Tuning the band gap of Ge (P4_32_12) by thickness of a hydrogen-capped film with (001) faces

For Ge (P4_32_12), we need the thickness of a hydrogen-capped film with (001) faces at which its band gap comes to 1.337 eV within 0.030 eV. We find it with PBEsol runs in GPAW. Only the settings 5.3, 7, 8.8 and 10.5 Å are available for runs.

The first run, at 5.3 Å, gives 1.827 eV. Because the first run already sat at one end of the range and came out too high, the search can only move to one side. With 7 Å, the result is 1.493 eV.

The direction was right, so we push on to 8.8 Å, which gives 1.356 eV. Since this falls within the tolerance, no further run is needed.